**SnO2 (rutile): setting the band gap by varying the biaxial strain in the (100) plane**

For SnO2 (rutile), the biaxial strain in the (100) plane is sought at which the band gap comes to 0.472 eV (within 0.007 eV). Calculations with LDA in SIESTA 5.4.2 were used for this. Apart from 0, +1, +2 and +3 %, no settings are accessible to the runs.

Starting at 0 %, the result is 0.612 eV. +1 % was taken next, giving 0.559 eV. This follows because the first run, made at an extreme setting, was too high, so only settings on one side were left.

The linear estimate based on the last two points is about +2.6 %. Since +3 % is the nearest setting that can be used, it was run next and yields 0.475 eV. With this, the tolerance is satisfied and the search was stopped.